Which of 15 crystals of space group P-43m that contain phosphorus has a bulk modulus of 48 GPa, within 3 GPa? The bulk modulus is calculated with PET-OMat-S in UPET, one candidate at a time. Known values of volume per atom from earlier calculations:

```
candidate   volume per atom (Å³)
Ga3InP4                     22.2
Li4Zn4As3P                  17.2
Y3BePS4                     22.7
GaB3P4                      13.8
In4AsP3                     27.2
Al3InP4                     22.1
In3BP4                      21.9
B4P3N                       10.2
Zn3Cd3P4                    21.5
Zn3Cu3P4                    16.9
Ga4SbP3                     23.0
GaIn3P4                     25.0
Al4AsP3                     21.5
Ga4Sb3P                     27.6
Li4Zn4AsP3                  16.3
```

The choice is guided by earlier results for crystals of space group P-43m that contain phosphorus: where the volume per atom is larger, values of bulk modulus are mostly lower.

First comes In3BP4, which gives 74 GPa. This is above the target. A candidate with a larger volume per atom should help, and GaIn3P4 has one, at 25.0 Å³. Its result is 63 GPa. The value is too high, so In4AsP3 is tried next for its larger volume per atom of 27.2 Å³. It gives 55 GPa. This is more than the target, which points toward a larger volume per atom. Ga4Sb3P, with 27.6 Å³, gives 50 GPa. Being close enough to 48 GPa, this crystal ends the search.